A search over the biaxial strain in the (001) plane for a target strain normal to the plane of Si3Ge3N8 (Imm2)

This search targets a strain normal to the plane of 1.053 % (within 0.200 %) for Si3Ge3N8 (Imm2) by varying the biaxial strain in the (001) plane. All runs use PET-OMAD-S in UPET. Calculations were feasible at -2, -1, +1 and +2 % and at no other setting.

I start at +2 % and obtain −1.489 %. At this point my result was too low. It is known that a crystal that is stretched in a plane usually gets thinner across it, so the next setting I chose was +1 %, and it yielded −0.742 %. The last two runs, joined by a straight line, put the target at roughly −1.4 %. At −1 %, the nearest available setting, I find 0.771 %. The last step helped but did not go far enough. A run further on, at −2 %, yields 1.574 %. Neither −2 % nor −1 % reaches 1.053 % within the tolerance, although these neighbouring settings enclose it. I therefore report −1 %, whose result of 0.771 % is the closest. From a linear interpolation between the two results, the target would be met at about −1.4 %.

The following table collects these runs in the order I made them.

```
strain (%)  normal strain (%)
2                      −1.489
1                      −0.742
−1                      0.771
−2                      1.574
```